Locating a wanted ionisation energy among films with (110) faces

To find an ionisation energy of 6.419 eV, within 0.200 eV, among 15 films with (110) faces, we evaluate the candidates one at a time with r2SCAN in the unnamed plane-wave code. Earlier calculations supply the mean nearest-neighbour distance for all candidates, and the table below lists them.

```
candidate         crystal structure                     film  mean nearest-neighbour distance (Å)
ZnBeTe2(110)                  I-42d                    8.3 Å                                2.458
Co2As2O7(110)                  C2/m                    5.0 Å                                1.745
HfSiO4(110)                I4_1/amd                    9.4 Å                                1.711
BaSrBiCl(110)                P4/mmm                    9.9 Å                                3.279
SrGeF6(110)                   Fm-3m                    8.9 Å                                1.868
Rb2Se(110)             antifluorite                    5.7 Å                                3.350
SnSeS(110)                     Imma                    5.4 Å                                2.521
Li5Zn7In2P7(110)                  –  14 Å, In at the surface                                2.481
CdGeAs2(110)                      –   8 Å, As at the surface                                2.458
PbSe(110)                 rock salt                    8.6 Å                                2.861
ScInN2(110)                  P4/mmm                    6.8 Å                                2.238
ZnCN2(110)                    I-42d                   15.5 Å                                1.401
Li2S(110)              antifluorite                    8.1 Å                                2.400
ZrGeTe4(110)                 Cmc2_1                    3.9 Å                                2.684
AlAgSe2(110)                  I-42d                    8.5 Å                                2.412
```

Among films with (110) faces, a larger mean nearest-neighbour distance mostly goes with a lower ionisation energy, as earlier results show. The search uses this to pick candidates. First in line is Rb2Se(110), with a calculated ionisation energy of 3.244 eV. The value lies below the target, and ScInN2(110), with a smaller mean nearest-neighbour distance of 2.238 Å, comes next. The calculation yields 3.830 eV. The result falls short of the target. We turn to a crystal with a smaller mean nearest-neighbour distance, ZnCN2(110) with 1.401 Å, and obtain 6.298 eV. This crystal fits the target of 6.419 eV, and the search concludes after three runs in total.